**Crystals of space group C2/m: looking for a chosen formation energy**

Using MACE-MPA-0+D3(BJ) in MACE 0.3.16, we go through 10 crystals of space group C2/m one by one, looking for a formation energy of -0.65 eV/atom within 0.09 eV/atom.

Earlier calculations give the volume per atom of each candidate, listed below.

```
candidate     volume per atom (Å³)
Mg2Zn3O5                     9.710
Bi4PClO4                    19.067
WMoSe4                      20.613
Ga2O3                       10.721
Zn2AlGaIn2O8                11.543
LuYO3                       13.028
YScIn2N4                    12.709
In2O3                       13.472
Al2O3                        9.474
Ca2TiPtO6                   11.286
```

To pick the next candidate, it helps that in earlier results for crystals of space group C2/m, those with a larger volume per atom mostly had a higher formation energy.

1. Our first calculation is for Al2O3 and gives -3.23 eV/atom.
2. That is too low, so a crystal with a larger volume per atom is next: Bi4PClO4, whose volume per atom is 19.067 Å³. It gives -1.10 eV/atom.
3. Below the target. WMoSe4 has a larger volume per atom, 20.613 Å³, and gives -0.65 eV/atom.

This crystal meets the requirement, which finishes the search after three runs.